# A search among crystals that contain aluminium for a prescribed maximum zone-centre phonon frequency without LO shift

The target is a maximum zone-centre phonon frequency without LO shift of 887.5 cm⁻¹, within 20.0 cm⁻¹, among 10 crystals that contain aluminium. The maximum zone-centre phonon frequency without LO shift is obtained for one candidate at a time from PBEsol calculations in VASP.

Earlier calculations provide the volume per atom for each candidate, as given in the following table.

```
candidate	volume per atom (Å³)
AlSbAs2 (P3m1)	26.073
Al2SbAs (C222)	25.930
AlAgSe2 (P6_3/mmc)	22.788
CaLaAlO4 (I4mm)	11.936
Al2InP2N (I-4m2)	17.631
Al4GeO8 (C2/m)	9.970
ScAl2Ga3N6 (P-4m2)	11.514
Al2In3As3P2 (Cm)	24.879
Al2CO (R3m)	11.389
Al3Ga2InN6 (P3m1)	11.556
```

Within crystals that contain aluminium, earlier results show a lower maximum zone-centre phonon frequency without LO shift mostly accompanying a larger volume per atom, which guides the selection. A first calculation for Al2SbAs yields 360.0 cm⁻¹. This is too low, so a crystal with a smaller volume per atom is taken next: Al4GeO8, whose volume per atom is 9.970 Å³. It gives 879.3 cm⁻¹. The search is complete, since this crystal meets the target, 887.5 cm⁻¹.